## Finding the strain along [110] under uniaxial stress that gives CaF2 (fluorite) a chosen energy of the first bright exciton

At what strain along [110] under uniaxial stress does the energy of the first bright exciton of CaF2 (fluorite) reach 8.393 eV, within 0.002 eV? Calculations with HSE06+BSE in VASP 6.6.1 answer this. Before these calculations, each structure was relaxed with r2SCAN. Runs are possible only at -2, -1, 0, +1 and +2 %.

We start at −2 % and get 8.399 eV. The result is too high, and the first run sat at the edge of the range. So only one direction is left. Running −1 % gives 8.393 eV. That is within the tolerance, so no further run is needed. Total: two runs.